We look for the strain along [11-20] under uniaxial stress at which GaIn3Te2Se2 (P3m1) has a volume per atom of 31.473 Å³. A deviation of up to 0.009 Å³ is accepted. Each run is a SevenNet-l3i5+D3(BJ) calculation with SevenNet 0.13.0. Runs are only possible at -0.8, 0, +0.8 and +1.6 %.

The first run, at 0 %, gives 31.405 Å³. The last result is too low. The relevant physics is that stretching a crystal usually gives it more volume. +0.8 % lies on the side this suggests. Its result is 31.471 Å³. That is within the tolerance of the target. The search ends here.